Question: at which biaxial strain in the (0001) plane does the volume per atom of ScInN2 (R-3m) reach 11.840 Å³, within 0.030 Å³? Calculations with PET-OMat-S+D3(BJ) in UPET 0.3.1 are used to answer it. Runs are available only at -1.6, -0.8, 0, +0.8 and +1.6 %.

The first run, at 0 %, gives 11.958 Å³.

Current result: too high. It is known that stretching a crystal usually gives it more volume. That points to -1.6 %, which gives 11.690 Å³.

A straight line through the last two runs reaches the target at about -0.70 %. The nearest available setting is -0.8 %, which gives 11.823 Å³.

That is within tolerance of the target, so the search stops here.